Runs with PBEsol in VASP are used to locate the strain along [010] under uniaxial stress at which the transverse strain of NiRuSiGe (P2_1) equals 0.273 %, within 0.040 %. Runs can be set up at -1, -0.5, +0.5 and +1 %. Intermediate settings are not possible.

First run at +1 %: −0.355 %.
The value is too low. A crystal that is stretched in one direction usually shrinks across it, so the search moves to −0.5 %, which gives 0.183 %.
Not yet far enough. Continuing in the same direction to −1 % gives 0.377 %.
The target 0.273 % falls between the results of the neighbouring settings −1 % and −0.5 %. Neither is within tolerance. Best available: −0.5 %, 0.183 %. By linear interpolation the target would be reached near −0.73 %.